Worked example: searching crystals of space group I-42m for a target band gap

We are looking for a band gap of 0.84 eV, within 0.10 eV, among 10 crystals of space group I-42m. The band gap is calculated for one crystal at a time, with LDA in GPAW 26.7.0. Before these calculations, the crystal structures had been relaxed with PBEsol. Each candidate's mean atomic mass is known in advance and listed here.

| candidate | mean atomic mass (u) |
|---|---|
| AlCd2AgTe4 | 108.8 |
| MgZn3O4 | 35.6 |
| RbLaSn2O6 | 55.8 |
| MnAg2GeTe4 | 106.7 |
| Al3GaTe4 | 82.6 |
| Rb3NbO8 | 39.8 |
| CsLuSn2O6 | 64.1 |
| CsLaSn2O6 | 60.5 |
| ZrHf3O8 | 62.9 |
| Rb2KTaO8 | 43.2 |

This trend holds for crystals of space group I-42m in earlier results: a higher mean atomic mass mostly comes with a smaller band gap. It helps us decide which candidate to try.

As a first try we take ZrHf3O8. The calculated band gap is 4.32 eV. That's above the target. Next is AlCd2AgTe4, whose mean atomic mass is higher at 108.8 u, and it gives 0.73 eV. The last two results define a straight line that meets the target at a mean atomic mass of around 107.4 u. The nearest remaining crystal is MnAg2GeTe4 (106.7 u), which gives 0.00 eV. So MnAg2GeTe4 did not behave as the rule of thumb predicts. The mean atomic mass does not tell the whole story, but we continue the search. Since the result is too low, Al3GaTe4 comes next. Its mean atomic mass of 82.6 u is lower. The calculation gives 0.00 eV. Being below the target, the result points to a lower mean atomic mass. For CsLuSn2O6 (mean atomic mass 64.1 u), the calculation gave 0.78 eV. That matches the target of 0.84 eV, so the search ends with this crystal.